We search 14 crystals that contain nickel for one whose transverse speed of sound equals 2.03 km/s within 0.07 km/s. Each candidate in turn gets a calculation with PET-OMat-S in UPET.

For every candidate, we already know the mean atomic mass, listed here:

| candidate | structure | mean atomic mass (u) |
|---|---|---|
| Al3InCo2Ni2 | I4mm | 53.88 |
| MnNiPd2 | Pmm2 | 81.62 |
| VNi3 | Pmmn | 56.76 |
| NiAuSnBi | P3m1 | 145.84 |
| Al3NiCu2 | P-3m1 | 44.46 |
| CaCoNiSn2 | I-4m2 | 79.02 |
| TaAl2Ni | I4/mmm | 73.40 |
| CoNiB | Ima2 | 42.81 |
| VNiPd | Imm2 | 72.02 |
| NiPtRu2 | P-6m2 | 113.98 |
| Ni3Rh5 | Cmm2 | 86.33 |
| Fe2Co4Ni | C2/m | 58.02 |
| MnNi6Pd | P4/mmm | 64.19 |
| Ni5Pd3Si2Ge2 | P3m1 | 67.85 |

To choose among the candidates, the search uses what earlier results show for crystals that contain nickel, namely that a higher mean atomic mass mostly comes with a lower transverse speed of sound.

The first candidate, Al3NiCu2, gives 2.77 km/s. A higher mean atomic mass should bring the value down, so we try TaAl2Ni (73.40 u) and find 1.83 km/s. The last two points, on a straight line, place the target near a mean atomic mass of 67.24 u. We choose Ni5Pd3Si2Ge2, whose mean atomic mass of 67.85 u comes closest, and obtain 1.99 km/s. That matches the target of 2.03 km/s, and the search stops after three runs.